The search runs over 13 crystals that contain lithium. The target volume per atom is 20.79 Å³, within 0.80 Å³. One candidate at a time gets an optB88-vdW calculation in CP2K 2026.2. Before any run, we have the mean atomic mass of each candidate. It is listed below.

```
candidate  structure  mean atomic mass (u)
Li2GeS3           Cc                  30.4
LiIn2BiS2      I-4m2                  84.9
LiAg2PS4       I-42m                  47.7
LiAlS2          R-3m                  24.5
Cs2LiYCl6      Fm-3m                  57.4
Li2GaPt        F-43m                  69.7
LiAlTe2        I-42d                  72.3
LiAlO2         I-42d                  16.5
Li2PtH6        Fm-3m                  23.9
LiAgTcCl6         R3                  47.2
LiCuH2        P4/mmm                  18.1
LiYSe2          R-3m                  63.4
LiIn            R-3m                  60.9
```

Earlier results for crystals that contain lithium show a trend. Those with a higher mean atomic mass mostly have a larger volume per atom. We use this to guide the choice.

The first candidate is LiAg2PS4. Its volume per atom comes out at 21.66 Å³.

Above target. We go to Li2GeS3, with its lower mean atomic mass of 30.4 u, and get 20.53 Å³.

This meets 20.79 Å³ within the tolerance. So the search has found its crystal.